Finding the pressure at which TaSbO5 (I4mm) reaches a target volume per atom

The task is to bring the volume per atom of TaSbO5 (I4mm) to 18.6 Å³, within 0.1 Å³, by changing the pressure. Each run is a PET-OMat-S calculation in UPET 0.3.1. The choice is limited to 0, 1.5, 3 and 4.5 GPa. A run at a setting in between is not possible.

At 0 GPa, the first run gives 18.9 Å³.

So far the result is too high. Because pressure lowers the volume per atom, the next setting is 3 GPa. It gives 18.4 Å³.

We draw a straight line through the last two results. It meets the target near 1.8 GPa. We run at 1.5 GPa, the closest setting, and get 18.6 Å³.

The value matches 18.6 Å³ within the tolerance, and no further run is needed.